Crystals that contain indium screened for a target minimum direct gap

This memo describes a search among 12 crystals that contain indium for a crystal whose minimum direct gap is 1.24 eV, within 0.05 eV. Each candidate is calculated in turn with LDA in SIESTA. Before these calculations, the structures were relaxed with PBE.

The following table gives the mean atomic mass of every candidate. These values are known beforehand.

| candidate | structure | mean atomic mass (u) |
|---|---|---|
| In2O3 | C2/m | 55.53 |
| Al2GaInO6 | P-3m1 | 33.45 |
| ScIn5N6 | Cm | 58.59 |
| GaIn2P3 | I-4m2 | 65.38 |
| ScAlIn2N4 | Pm | 44.70 |
| YAlIn2N4 | Cm | 50.19 |
| Y2ScInN4 | I4/mmm | 49.20 |
| ScInN2 | C2/m | 46.95 |
| Ga2In3AsP4 | R3m | 68.27 |
| Al2In3P5 | R3m | 55.33 |
| Al2GaInN4 | Pm | 36.82 |
| Al3InN4 | P3m1 | 31.47 |

Earlier results for crystals that contain indium show that those with a higher mean atomic mass mostly have a smaller minimum direct gap. This guides the choice of candidates.

The first candidate is In2O3, and its minimum direct gap comes out at 0.53 eV.

That is too low. A candidate with a lower mean atomic mass is needed, so ScAlIn2N4 (44.70 u) comes next and gives 1.24 eV.

This is the crystal the search was looking for.